At which strain along [001] under uniaxial stress does SiO2 (rutile) attain a minimum direct gap of 5.39 eV, within a tolerance of 0.02 eV? Calculations with LDA in Quantum ESPRESSO are used to answer this. Prior to these calculations, all structures were relaxed with PBEsol. Runs can be carried out at 0, +1, +2 and +3 % only.

At +3 %, the starting point, the calculation returns 5.00 eV. With the first run placed at the limit of the range and its value below the target, the choice of direction is fixed. The workflow proceeds to +2 %, for which the result is 5.12 eV. Fitting a straight line to the two most recent runs gives an estimate of about −0.2 %. The nearest setting that can be used is 0 %, where the result is 5.38 eV. This value agrees with the target of 5.39 eV within the tolerance, so no further run is required.